The aim here is to find the biaxial strain in the (0001) plane at which SiC (wurtzite) has an in-plane stress of -5.89 GPa, give or take 0.60 GPa, using calculations with PBE in VASP. Any answer has to come from a short list, since runs are available at -1, -0.5, +0.5 and +1 % and nowhere in between.

The opening run is made at +0.5 % and returns 2.87 GPa. So far the value is too high. Since more stretching needs more tensile stress, the next setting to try is -1 %, which gives -6.11 GPa. That lies within the tolerance, and no further runs are needed. An interpolation between the runs places the exact value of -5.89 GPa at about -0.963 %.